**Tuning the mean nearest-neighbour distance of Ni3PdSi3Ge (Pm) by biaxial strain in the (100) plane**

Goal: find the biaxial strain in the (100) plane at which Ni3PdSi3Ge (Pm) has a mean nearest-neighbour distance of 2.316 Å, within 0.001 Å. We use PBEsol calculations in VASP. The data set covers -1, 0, +1 and +2 % and no other settings.

At 0 %, the first run gives 2.305 Å.

The value so far is too low. Since stretching a crystal usually moves its atoms apart, the next run uses +2 %. It gives 2.316 Å. This is within the tolerance. The search ends here.